The task: find one of 13 crystals of space group I-4 that contain oxygen whose band gap is 6.807 eV, within 0.100 eV. We calculate candidates one by one with HSE06@PBE in GPAW 26.7.0. We take the structures as relaxed with PBEsol. The mean atomic mass needs no new calculation. The table shows it for each candidate.

| candidate | mean atomic mass (u) |
|---|---|
| Al4As3PO16 | 26 |
| BPO4 | 18 |
| HfZn4SiO8 | 43 |
| GaPO4 | 27 |
| YTaSi2O8 | 38 |
| CdSO4 | 35 |
| Zn4SiGeO8 | 35 |
| RbLaAu4O8 | 81 |
| ZrHfSiGeO8 | 42 |
| Zr2HfSnO8 | 51 |
| ZrGeSn2O8 | 44 |
| MgZn4O5 | 37 |
| GaNO4 | 25 |

Among crystals of space group I-4 that contain oxygen, a higher mean atomic mass mostly goes with a smaller band gap, as earlier results show. This guides our next pick.

1. The search begins with Zn4SiGeO8, at a band gap of 4.253 eV.
2. Too low. BPO4 has a lower mean atomic mass, 18 u. Its result is 9.405 eV.
3. The last two results give a linear estimate: a mean atomic mass of about 27 u. We take GaPO4, at 27 u, as the nearest remaining candidate. It gives 6.749 eV.

This crystal fits the target of 6.807 eV. We end the search here.